The question: which of 10 crystals that contain potassium has a Young's modulus of 33 GPa, within 7 GPa? The Young's modulus is calculated with SevenNet-0 in SevenNet, for one candidate at a time.

We start from known values. Earlier calculations give the formation energy listed here for each candidate.

| candidate | structure | formation energy (eV/atom) |
|---|---|---|
| K4AgAuBiSb | Cm | −0.4446 |
| K2O | P-3 | −0.9885 |
| KLaZr2O6 | P4/mmm | −3.1679 |
| KScZr2O6 | Pmm2 | −3.0168 |
| KSrHfBiO6 | P4_2/mmc | −2.2620 |
| KSn2 | cubic Laves | −0.2236 |
| KNaTaNbO6 | Pmmm | −2.5651 |
| KVS2 | R3m | −1.0129 |
| KBaI2Br | P4/mmm | −1.7947 |
| KMnS2 | C2/c | −0.8784 |

Earlier work on crystals that contain potassium helps here. In those crystals, the Young's modulus mostly falls as the formation energy rises. So we pick candidates accordingly.

Start with KNaTaNbO6. The calculated Young's modulus is 254 GPa.

A higher formation energy should bring the value down. So we try KSn2, at −0.2236 eV/atom. The result is 29 GPa.

This crystal meets the target of 33 GPa. The search is complete.